Here the goal is a mean nearest-neighbour distance of 2.190 Å for ScPb2SbO6 (Fm-3m), within 0.001 Å, and the setting to vary is biaxial strain in the (001) plane. All runs use SevenNet-l3i5 in SevenNet. Settings other than 0, +1.5, +3 and +4.5 % could not be run, so only those values are covered.

A first run at +3 % yields 2.194 Å.

Given that stretching a crystal usually moves its atoms apart and that the result is too high, +1.5 % is next. That run returned 2.190 Å.

That is within tolerance of the target, so the search stops here.